**Using biaxial strain in the (0001) plane to adjust the minimum direct gap of MgGeN2 (R-3m)**

For MgGeN2 (R-3m), the minimum direct gap depends on the biaxial strain in the (0001) plane. We look for the setting that gives 4.28 eV, within 0.05 eV, using HSE06@PBE in GPAW. A different method, PBEsol, was used to relax the structures first. Runs can only be made at -1.5, 0, +1.5 and +3 %.

The first run, at 0 %, gives 4.11 eV.

We are below the target so far. To learn which way to go, we calculate at -1.5 % as well, which gives 4.31 eV.

This is within the tolerance of the target, so the search ends after two runs.

An interpolation between the runs puts the exact value of 4.28 eV at about -1.28 %.